For Cr2SiO4 (Fddd), the strain along [001] under uniaxial stress is varied until the maximum atomic spin moment comes within 0.01 μB of 3.22 μB. All runs use PBE in VASP. Calculations can be run at -3, -1.5, 0, +1.5 and +3 % and at no other settings.

The first run, at 0 %, gives 3.18 μB. The value lies below the target. A second point is needed. At +3 %, the result is 3.26 μB. A linear estimate from the last two runs puts the target near +1.5 %. The run is made at +1.5 %, the closest available setting. The result is 3.23 μB. That is within the allowed distance from 3.22 μB. The search is complete.